Which of 15 crystals that contain bromine has a band gap of 0.54 eV, within 0.10 eV? To find out, we calculate the band gap for one candidate after another with PBE in CP2K. The table below collects the formation energy for every candidate, taken from earlier calculations.

| candidate | formation energy (eV/atom) |
|---|---|
| Nb3As3I2Br (Cm) | -0.299 |
| Tl3BrCl2 (P-6m2) | -1.019 |
| Hf4As2BrClO4 (P1) | -2.225 |
| SbBrO2 (P4/mmm) | -0.530 |
| Rb2Sn2H5Br (P4/mmm) | -0.134 |
| TaBrO2 (P4/mmm) | -2.220 |
| RbAuBr3 (C2/m) | -0.988 |
| Ca2PbBr6 (P-3m1) | -1.742 |
| PtPbBr6 (R-3m) | -0.654 |
| NbBrN (Cmmm) | -0.578 |
| RbKSeBr6 (P4/nmm) | -1.053 |
| KAgBr2 (P-3m1) | -1.104 |
| K5Br2Cl3 (C2/m) | -1.995 |
| CsTlBrCl (P4mm) | -1.501 |
| Cs2SeBr6 (Fm-3m) | -1.148 |

Earlier results for crystals that contain bromine show that those with a higher formation energy mostly have a smaller band gap, and this guides which candidate to try next.

The search begins with NbBrN, at 0.00 eV.

Below target. A candidate with a lower formation energy is taken: Tl3BrCl2, formation energy = -1.019 eV/atom, giving 2.20 eV.

From a straight line through the previous two points, the target should correspond to a formation energy near -0.686 eV/atom. PtPbBr6, with -0.654 eV/atom, is the closest candidate left and comes out at 1.07 eV.

The search ends here without a match. Going by the results so far and the rule that guided the search, the crystal we are after should have a formation energy between -0.654 eV/atom and -0.578 eV/atom, but none of the candidates we have not yet tried falls in that range. The closest result came from PtPbBr6, at 1.07 eV.